**Crystals that contain aluminium: screening for a target effective hole mass**

This entry records a search among 11 crystals that contain aluminium for one with an effective hole mass of 1.49 mₑ, to within 0.06 mₑ. Candidates are calculated one after another using WC in GPAW.

The band gap of each candidate is known from earlier calculations and is listed below.

```
candidate  structure  band gap (eV)
AlInS3           R3c            1.6
GaAlSb2        P-4m2            0.4
AlGa4As5         I-4            0.7
TaAlO4          Cmmm            1.8
Al2CdS4       spinel            2.5
Al3As2P           Cm            1.3
AlBN2           P3m1            4.0
AlP         wurtzite            1.8
Al2SbAs        P-4m2            0.6
AlPO4            I-4            5.8
AlB2N3          Imm2            2.9
```

For crystals that contain aluminium, previous results indicate that the effective hole mass is mostly larger when the band gap is larger. This is used to order the candidates.

First, Al2CdS4 was calculated, giving 0.65 mₑ. The value lies below the target. The next calculation was for AlB2N3, which has a larger band gap (2.9 eV), and the result was 0.77 mₑ. A linear estimate from the last two results placed the target at a band gap of about 5.3 eV. The nearest candidate left was AlPO4 (5.8 eV), which gave 4.23 mₑ. Drawing a straight line through the previous two results pointed to a band gap of about 3.5 eV. Among those left, AlBN2 (4.0 eV) was closest. Its result was 0.83 mₑ. After four runs, no crystal meeting the condition has been found. The results and the search rule together place the band gap of the wanted crystal between 4.0 eV and 5.8 eV, a range that no remaining candidate occupies. Nearest to the target of 1.49 mₑ was AlBN2, with 0.83 mₑ.